At which thickness of a film with (001) faces does the mean nearest-neighbour distance of MgSiO3 (C2/m) come to 1.699 Å, within 0.001 Å? The question is addressed by calculations with PBEsol, carried out in VASP 6.6.1. Runs can be carried out at 5.5, 11, 16.5 and 22.1 Å, and at no other settings.

Starting at 22.1 Å, the calculation returns 1.701 Å.

Because the opening run at the extreme end of the range already produced a value above the target, the search could move in one direction only. At 16.5 Å the result was 1.699 Å.

This lies within the tolerance, and the search ends.